A crystal with the wanted Young's modulus among crystals of two elements

Question: which of 16 crystals of two elements has a Young's modulus of 306.87 GPa, within 10.00 GPa? The Young's modulus is calculated for one candidate at a time, with MACE-MPA-0+D3(BJ) in MACE 0.3.16.

Earlier calculations give the volume per atom of each candidate:

| candidate | structure | volume per atom (Å³) |
|---|---|---|
| AlAs | wurtzite | 22.90 |
| ScN | P6_3/mmc | 13.07 |
| AlSe | R3m | 24.53 |
| NaN3 | R-3m | 15.42 |
| CdTe | wurtzite | 35.14 |
| ZrSe2 | CdI2 type | 24.57 |
| ZnS | wurtzite | 19.53 |
| ZnO | zinc blende | 12.16 |
| HfO2 | fluorite | 10.72 |
| HfSe2 | CdI2 type | 23.91 |
| ZrO2 | P4_2/nmc | 11.53 |
| RbF | rock salt | 22.42 |
| GaAs | zinc blende | 22.84 |
| GeO2 | rutile | 9.56 |
| SeI2 | rutile | 40.63 |
| InSe | P-6m2 | 30.19 |

For crystals of two elements, earlier results link a larger volume per atom with a lower Young's modulus in most cases. Candidates are picked with this in mind.

First candidate: HfSe2, with a Young's modulus of 60.50 GPa.

The result is below target. Next comes GeO2, whose volume per atom is smaller at 9.56 Å³, and it gives 333.34 GPa.

A straight line through the last two results puts the target at a volume per atom of about 10.95 Å³. Nearest among those left is HfO2 (10.72 Å³), which gives 306.09 GPa.

This is the crystal that was looked for, so the search stops here.